Let us ask at what biaxial strain in the (0001) plane the minimum direct gap of YAlInN3 (P3m1) equals 1.467 eV, allowing a tolerance of 0.020 eV. The answer comes from calculations with PBEsol, made in Quantum ESPRESSO 7.5. For this question the available settings are -3, -2, -1 and 0 %, and the answer must be drawn from among them.

The first run, at 0 %, gives 1.894 eV. A value that is too high at the very edge of the range leaves only one side to search. Of the settings on that side, −2 % comes next. It gives 1.615 eV. A linear estimate from the last two runs places the target near −3.1 %. We take the nearest available setting, −3 %, and obtain 1.463 eV. The result meets the target of 1.467 eV within the tolerance, which ends the search after three runs.